# Finding the biaxial strain in the (001) plane that gives HfW3S4O4 (Cmmm) a target in-plane stress

We want the in-plane stress of HfW3S4O4 (Cmmm) to come to -5.29 GPa, give or take 0.50 GPa, and we look for the biaxial strain in the (001) plane that does this. Each run is a PBE calculation in VASP. Only -1.5, -0.75, +0.75 and +1.5 % can be chosen as settings for a run.

The starting run at -0.75 % comes out at -2.48 GPa. At this point the value is too high. Recall that more stretching needs more tensile stress. Following this, we move to -1.5 %, which gives -5.02 GPa. That is within the tolerance, and the search ends here.